This section identifies which of 10 crystals of three elements has a minimum direct gap of 3.0 eV, within 0.2 eV. We calculated candidates one by one with TPSS in VASP 6.6.1.

We list below the formation energy of each candidate. The values come from earlier calculations.

```
candidate	structure	formation energy (eV/atom)
CuSbF4	R-3m	-1.645
Sc3InO6	Cm	-3.046
K2PtBr6	Fm-3m	-1.064
LiYO2	I4_1/amd	-2.990
CsBaI3	cubic perovskite	-1.804
Al3As2P	P3m1	-0.536
Al2TeS2	I4_1md	-0.908
MgTiO3	R3c	-3.012
NaLiCl2	P4/mmm	-1.822
YAlO3	R-3c	-3.442
```

The choice of candidates followed a trend from earlier results for crystals of three elements. In these, the minimum direct gap mostly falls as the formation energy rises.

Al3As2P was calculated first. It gives 2.4 eV.

The value is too low. The next candidate, Al2TeS2, has a lower formation energy of −0.908 eV/atom and gives 3.0 eV.

Its value matches 3.0 eV within the tolerance, so this crystal is the one we looked for.